Matching a wanted work function within films that contain silicon

The task is to pick out, from 12 films that contain silicon, one with a work function of 4.796 eV within 0.050 eV. The candidates are calculated singly with PBE in VASP 6.6.1.

From previous calculations we know the mean nearest-neighbour distance for every candidate. Here they are:

```
candidate,crystal structure,film,mean nearest-neighbour distance (Å)
NiPtSi2(110),Pmc2_1,9.0 Å,2.32
PdPtSi2(001),P2_1/m,6.1 Å,2.44
NbWSi4(100),C2/m,16.1 Å,2.60
TiCoSi(001),Pnma,13.8 Å,2.37
NiIrSiGe(100),Pmn2_1,5.3 Å,2.34
Ni2RuSi6(110),Immm,9.5 Å,2.35
TiSi(010),Cmmm,12.5 Å,2.63
NiPdSi(110),half-Heusler,9.8 Å,2.36
Ni3PdSiGe(010),P2_1/m,5.6 Å,2.37
Mn2SiGe(100),P2_1,13.9 Å,2.36
ZrTiCoSi2(100),I-4m2,3.8 Å,2.44
VW3Si8(010),Immm,11.8 Å,2.55
```

Previous calculations on films that contain silicon show a pattern: where the mean nearest-neighbour distance is larger, the work function is mostly smaller. This steers our choice.

First up is PdPtSi2(001), with a work function of 4.600 eV. Too low. Going to a smaller mean nearest-neighbour distance, we tried TiCoSi(001) (2.37 Å) and got 3.738 eV. The result for TiCoSi(001) moved away from the target, against the rule of thumb, so the mean nearest-neighbour distance is not all that matters. We carry on with the search. Since we fell short, the next candidate is NiPtSi2(110), whose mean nearest-neighbour distance is smaller at 2.32 Å. It comes out at 4.788 eV. That matches the target of 4.796 eV, so this crystal is our answer and the search is done.